The objective was an electron affinity of 3.3 eV, within 0.2 eV, from one of 11 films with (010) faces that contain oxygen. Candidates were calculated one after another in GPAW 26.7.0 with HSE06@PBE. The crystal structures had been relaxed with PBE beforehand.

From earlier calculations, the band gap was available for every candidate:

```
candidate	crystal structure	film	band gap (eV)
HfO2(010)	P2_1/c	7.8 Å	3.401
ZnCdO2(010)	Pmc2_1	6.1 Å	2.255
RbAlO2(010)	Pna2_1	4.0 Å	3.767
ZrGeO4(010)	Cmmm	16.9 Å	2.794
SiO2(010)	Pna2_1	7.1 Å	5.452
GeSnO4(010)	Cmmm	6.6 Å	2.711
MgSn2O3(010)	P2_1/m	4.0 Å	3.442
HfSnO4(010)	Cmmm	13.8 Å	3.506
In2O3(010)	Pbcn	8.4 Å	1.524
MgHf2O5(010)	Cmcm	10.4 Å	5.199
HfSn3O8(010)	Cmmm	10.3 Å	2.792
```

Earlier results for films with (010) faces that contain oxygen showed that those with a larger band gap mostly had a smaller electron affinity. This trend was used to choose the next candidate. Run one was done for HfSnO4(010) and gave 5.2 eV. To bring the value down, a larger band gap was needed. MgHf2O5(010), at 5.199 eV, was calculated and returned 3.2 eV. The result met the target of 3.3 eV within the tolerance, so this was the crystal being sought.